Out of 12 crystals that contain carbon, we want the one with a density of 3.1 g/cm³, give or take 0.4 g/cm³. Each candidate gets its own PBEsol run in Quantum ESPRESSO. What we know going in is the mean atomic mass of every candidate:

```
candidate,structure,mean atomic mass (u)
Hf4TaC5,R-3m,95
Zr4Al2CO,P-3m1,56
HfTiTa4Nb2C8,P-1,77
SnPbC2,P-4m2,87
Nb2VCN2,P-3m1,46
WMoC2,P-6m2,76
Al6C3N2,R-3m,21
Hf2TaWC4,C2/m,96
Ta3Al2Si2C3,R3m,69
ZrC,rock salt,52
YCd2PC,P4mm,71
Al2CO,P-4m2,20
```

In crystals that contain carbon, earlier results link the two. A higher mean atomic mass mostly means a higher density. We let that steer the choice. First candidate: Hf2TaWC4. Result: 14.2 g/cm³. The value is too high, so we move to a lower mean atomic mass. We take Al2CO (20 u) and get 3.1 g/cm³. So this is the crystal we were looking for.